Using PW91 in SIESTA 5.4.2, we calculate the electron affinity of 10 films with (11-20) faces one by one until we find an electron affinity of 3.27 eV within 0.06 eV.

From earlier calculations we have the following values of band gap for the candidates.

```
candidate            crystal structure                    film  band gap (eV)
In2PN(11-20)                      P3m1                   5.8 Å            0.6
Si(11-20)                     P6_3/mmc         7.6 Å, H-capped            1.8
Al2Ga5In3N10(11-20)                  –  8 Å, Al at the surface            1.1
SiGe2Pb3(11-20)                   P3m1                   4.5 Å            0.4
GaInN2(11-20)                        –  8 Å, In at the surface            0.8
Sc2Ga5In3N10(11-20)                  –  8 Å, Sc at the surface            1.4
Ga5In3Bi2N10(11-20)                  –  8 Å, Bi at the surface            1.5
ZnCdTe2(11-20)                     R3m                   4.5 Å            2.3
MgZnO2(11-20)                     R-3m                   4.5 Å            0.2
CdHgTeSe(11-20)                    R3m                   9.1 Å            1.1
```

What we know from films with (11-20) faces is that a larger band gap tends to come with a smaller electron affinity. The choice of candidates follows from this. We start with CdHgTeSe(11-20) and obtain 4.15 eV. The value exceeds the target, so Si(11-20), with a larger band gap of 1.8 eV, comes next and gives 3.28 eV. So this is the crystal we were looking for.